### Selecting a crystal with a target electron affinity from films with (100) faces that contain oxygen

We searched 10 films with (100) faces that contain oxygen for a crystal whose electron affinity equals 3.8 eV to within 0.1 eV, calculating one candidate at a time with PBEsol in Quantum ESPRESSO 7.5.

Earlier calculations had given the band gap of every candidate. These values are collected in the following table.

```
candidate      crystal structure                     film  band gap (eV)
NbAlO4(100)                 C2/m                   11.6 Å          3.360
Ta2O5(100)                  Pmmn                    9.6 Å          2.330
CO2(100)                P4_12_12                    4.0 Å          4.713
ZnSb2O6(100)            P4_2/mnm                    4.7 Å          1.675
KLaC2O6(100)              Pmn2_1                   10.2 Å          3.593
Ti4SeO7(100)                   –  12 Å, Se at the surface          1.158
LaGaO3(100)                 Pnma                    5.5 Å          2.824
Hf3S2O4(100)                   –    8 Å, S at the surface          1.535
Nb2SeCO2(100)               P2_1                   16.3 Å          0.639
Zr3Se2O4(100)                  –   8 Å, Se at the surface          1.827
```

For films with (100) faces that contain oxygen, previous results indicated that a larger band gap was mostly accompanied by a smaller electron affinity. This trend was used to choose the next candidate.

The search began with CO2(100), which gave 3.4 eV. The value was below the target. A crystal with a smaller band gap, KLaC2O6(100) at 3.593 eV, was calculated next and yielded 2.3 eV. The result for KLaC2O6(100) moved away from the target, against the rule of thumb, so the band gap did not determine the outcome by itself. The search continued. As the last result was too low, the search moved to a smaller band gap and took Ta2O5(100) (2.330 eV), giving 3.8 eV. With this result, the crystal that was looked for had been found.